# Selecting by electron affinity among films with (11-20) faces

The task is to identify, from 12 films with (11-20) faces, a crystal whose electron affinity equals 2.38 eV within 0.06 eV. I proceed candidate by candidate, calculating the electron affinity with PBE0 in the unnamed plane-wave code. The atomic positions and cell shapes are those obtained by an earlier relaxation with PBEsol.

For each candidate I already have the band gap from previous calculations, which the following table lists.

| candidate | crystal structure | film | band gap (eV) |
|---|---|---|---|
| AlGa4Sb5(11-20) | R3m | 4.3 Å | 2.28 |
| Sc2AlInN4(11-20) | R-3m | 7.9 Å | 2.32 |
| ScZnInO4(11-20) | R3m | 8.5 Å | 4.19 |
| YScInN3(11-20) | P3m1 | 10.0 Å | 2.60 |
| Pb5Te2Se2S(11-20) | R3m | 8.8 Å | 2.14 |
| LaAlO3(11-20) | R-3c | 10.7 Å | 5.96 |
| Sc3InN4(11-20) | R-3m | 8.0 Å | 2.07 |
| AlIn4Sb2P3(11-20) | R3m | 8.6 Å | 2.27 |
| GaIn3N4(11-20) | R3m | 8.6 Å | 2.03 |
| Al2TeC(11-20) | R3m | 10.8 Å | 1.92 |
| Zn5Te3S2(11-20) | R3m | 8.2 Å | 3.49 |
| AlBiO3(11-20) | R3c | 10.7 Å | 3.97 |

For films with (11-20) faces, previous results indicate that the electron affinity is mostly smaller when the band gap is larger. This tells me which candidate to take next.

The first candidate is YScInN3(11-20), with an electron affinity of 1.90 eV. Since the value falls short of the target, the next candidate should have a smaller band gap. I chose Al2TeC(11-20) (1.92 eV) and obtained 3.39 eV. A linear estimate from the last two results places the target near a band gap of 2.38 eV. The closest remaining candidate is Sc2AlInN4(11-20) (2.32 eV), which gives 2.39 eV. I stop here, since this crystal meets the target of 2.38 eV.